The goal is a minimum direct gap of 1.554 eV for YGa3In2N6 (P3m1), within 0.006 eV, by adjusting the biaxial strain in the (0001) plane. The runs below were done with HSE06@PBE in GPAW. Before these calculations, the structures had been relaxed with a different method, PBEsol. Only the following settings can be run: -1.5, -0.75, 0, +0.75 and +1.5 %.

At 0 % the result is 1.595 eV. That is too high, and from one run alone it is not clear which way to go, so a second run is made at -0.75 %. It gives 1.613 eV. Fitting a straight line to the last two runs gives roughly +1.71 %. Taking the nearest available setting, +1.5 %, the result is 1.535 eV. From a straight line through the two most recent results, the target should be at about +0.95 %. The run at +0.75 %, as close as possible to that, gives 1.567 eV. No setting hits the target. The target of 1.554 eV lies between the results for +0.75 % and +1.5 %, which are neighbouring settings, but neither result is within tolerance. The closest is +0.75 %, with 1.567 eV. A straight line between the two results reaches the target at about +1.05 %.